### Picking a crystal by its formation energy among crystals of space group Imma

Here's the question. We have 12 crystals of space group Imma. Which one has a formation energy of -0.98 eV/atom, within 0.08 eV/atom? We calculate the formation energy with PBEsol in VASP 6.6.1, one candidate at a time. First, the mean atomic mass. We already have it for all of them:

```json
[
  {"candidate": "AlCuSnO4", "mean atomic mass (u)": 39},
  {"candidate": "TiMoN", "mean atomic mass (u)": 53},
  {"candidate": "YAlSe3", "mean atomic mass (u)": 71},
  {"candidate": "ScAlO3", "mean atomic mass (u)": 24},
  {"candidate": "MgZnPd", "mean atomic mass (u)": 65},
  {"candidate": "FeNi", "mean atomic mass (u)": 57},
  {"candidate": "YAlIr", "mean atomic mass (u)": 103},
  {"candidate": "Li2HSCl", "mean atomic mass (u)": 16},
  {"candidate": "CoCu", "mean atomic mass (u)": 61},
  {"candidate": "Sr3SiO", "mean atomic mass (u)": 61},
  {"candidate": "MnCoIr", "mean atomic mass (u)": 102},
  {"candidate": "Li2CoNiO4", "mean atomic mass (u)": 24}
]
```

Earlier results for crystals of space group Imma show a pattern. Those with a higher mean atomic mass mostly have a higher formation energy. We use that to pick the next candidate.

Start with FeNi. It comes out at -0.01 eV/atom. The value is too high, so we move to a lower mean atomic mass. We take ScAlO3 (24 u) and get -3.32 eV/atom. Put a straight line through the last two results. It puts the target at a mean atomic mass of about 47 u. Of those left, TiMoN comes closest, at 53 u. It gives -0.98 eV/atom. That is within the tolerance of the target. So we have found it, after three runs.